## A worked example: setting the maximum zone-centre phonon frequency without LO shift of TiH2 (fluorite) through the pressure

In this example we ask at which pressure the maximum zone-centre phonon frequency without LO shift of TiH2 (fluorite) reaches 1294.59 cm⁻¹, within 4.00 cm⁻¹. We answer the question with calculations using PBE in VASP. Only the settings 0, 2, 4 and 6 GPa are available for the calculations.

At 0 GPa, the calculated value is 1286.13 cm⁻¹. With the first run at an end of the range and its result too low, the remaining candidates lie on one side. 4 GPa is run next and gives 1321.25 cm⁻¹. The target lies between the results at 0 GPa and 4 GPa, so we next try 2 GPa, which lies between them. It gives 1304.18 cm⁻¹. The results for 0 GPa and 2 GPa bracket the target of 1294.59 cm⁻¹, and there is no setting between them. Neither result lies within the tolerance. The best we can report is 0 GPa, which gives 1286.13 cm⁻¹, together with a linear estimate of about 0.9 GPa for the setting that would meet the target.